We want to find the share of Bi replaced by Sb at which AlBiO3 (R3c) has a maximum gap near the Fermi level of 3.45 eV, give or take 0.01 eV. To do so, we run calculations with r2SCAN in the unnamed plane-wave code. Only the following settings can be computed: 0, 7.14, 12.5 and 25 %.

At 7.14 %, the starting point, the result is 3.34 eV. That is too low, and a single run does not show which way to move, so a second run is made at 12.5 %. It gives 3.24 eV. A linear estimate from the last two runs puts the target near 1.2 %. The nearest setting we can use is 0 %, and it yields 3.45 eV. That result lies within the tolerance, and the search ends here, after three runs.

The table below lists every run described above, in the order in which it was carried out.

| share replaced (%) | max. gap near the Fermi level (eV) |
|---|---|
| 7.14 | 3.34 |
| 12.5 | 3.24 |
| 0 | 3.45 |